Searching point defects in crystals that contain germanium for a chosen substitution energy

To find a crystal with a substitution energy of 1.52 eV, within 0.20 eV, among 16 point defects in crystals that contain germanium, we calculate the substitution energy of the candidates one by one, with SevenNet-l3i5 in SevenNet.

Earlier calculations give the change in volume per atom of each candidate, as listed below.

\begin{tabular}{lrrr}
\hline
candidate & crystal structure & defect & change in volume (\%) \\
\hline
Si7Ge3 & Cm & Al-doped, cell of 30 atoms & 0.8 \\
Ca2Ge & I4/mmm & K-doped, +1.5\% biaxial strain in the (001) plane, cell of 24 atoms & 0.7 \\
GeSn & zinc blende & Al-doped, cell of 32 atoms & -1.2 \\
Si3Ge7 & R3m & P-doped, cell of 30 atoms & -0.4 \\
W3Si4Ge2 & C2/m & Sb-doped, cell of 27 atoms & 2.4 \\
ScAgGe & P-62m & Ga-doped, cell of 54 atoms & -0.1 \\
HfGeO4 & P6\_3mc & Bi-doped, cell of 36 atoms & 4.2 \\
Ge7C & P-43m & B-doped, cell of 32 atoms & -0.3 \\
SiGeN2O & Cc & H-doped, cell of 30 atoms & 1.4 \\
Ta2NbGe6 & C222 & Ti-doped, cell of 36 atoms & 0.0 \\
SiGe5N8 & Pm & Al-doped, cell of 28 atoms & 0.8 \\
Si5GeC6 & P3m1 & N-doped, cell of 48 atoms & -0.2 \\
Si5Ge3 & P3m1 & P-doped, −3\% biaxial strain in the (0001) plane, cell of 32 atoms & 0.1 \\
CaGaGe & P6\_3/mmc & Al-doped, cell of 36 atoms & 0.0 \\
SiGe4SnN8 & I-4 & Al-doped, cell of 28 atoms & 0.4 \\
SiGeSn2 & P3m1 & Sb-doped, cell of 32 atoms & 1.9 \\
\hline
\end{tabular}

Among point defects in crystals that contain germanium, a larger change in volume per atom has mostly gone with a higher substitution energy in earlier results. We use this to decide which candidate to try.

First we calculate Al-doped SiGe4SnN8 and obtain -1.42 eV. We are below the target, so we move to a larger change in volume per atom and take Sb-doped W3Si4Ge2 (2.4 %). The result is 2.05 eV. From a linear estimate based on the last two results, the target lies at a change in volume per atom of about 2.1 %. The nearest remaining candidate, Sb-doped SiGeSn2 with 1.9 %, gives 0.07 eV. Here the search comes to an end, and without a result. What the computations and the guiding rule tell us is that the change in volume per atom of the wanted crystal lies between 1.9 % and 2.4 %. None of the candidates still untried sits in that range. For reference, the closest we got was 2.05 eV, for Sb-doped W3Si4Ge2, across three runs in total.